This section looks at the strain normal to the plane of Si4Ge5Sn (Imm2). We look for the biaxial strain in the (001) plane where it equals 1.87 %, within 0.20 %. All runs use PET-OMAD-S in UPET. Only the following settings are possible for the runs: -2, -1, +1 and +2 %.

The first result, at +1 %, is -0.99 %. The value so far is too low. We know that a crystal that is stretched in a plane usually gets thinner across it. So the next run used -2 %. It gave 1.88 %. This is within the tolerance of the target, so the search ends.